The search covers 12 crystals of space group P3m1. The goal is a Fermi velocity of 2.256 ×10⁵ m/s, within 0.100 ×10⁵ m/s. Each candidate is calculated in turn with LDA in FLEUR. All calculations start from structures relaxed with PBE. The mean atomic mass of each candidate is listed below. These values are already known.

| candidate | mean atomic mass (u) |
|---|---|
| ZrWGe | 116 |
| FeCo2Ni | 58 |
| GaAuO2 | 75 |
| Co2NiRh | 70 |
| TaMoN | 97 |
| TaVN | 82 |
| NbSiC2 | 36 |
| ZrWN | 96 |
| GaCuS2 | 49 |
| ZrWSi | 101 |
| ZrWC | 96 |
| Co2AgRu | 82 |

The candidates are crystals of space group P3m1. In earlier results for such crystals, a higher mean atomic mass mostly went with a higher Fermi velocity. This rule guides the search.

The first calculation, for Co2NiRh, gives 2.571 ×10⁵ m/s. This is above the target. A candidate with a lower mean atomic mass is needed, and FeCo2Ni (58 u) is chosen. It gives 2.863 ×10⁵ m/s. The rule of thumb fails for FeCo2Ni, since the result moved away from the target. More than the mean atomic mass plays a role. The search goes on. Since the result was above the target, I moved to a lower mean atomic mass and took GaCuS2 (49 u). This gave 2.309 ×10⁵ m/s. Its value meets the target of 2.256 ×10⁵ m/s. This is the crystal that was looked for.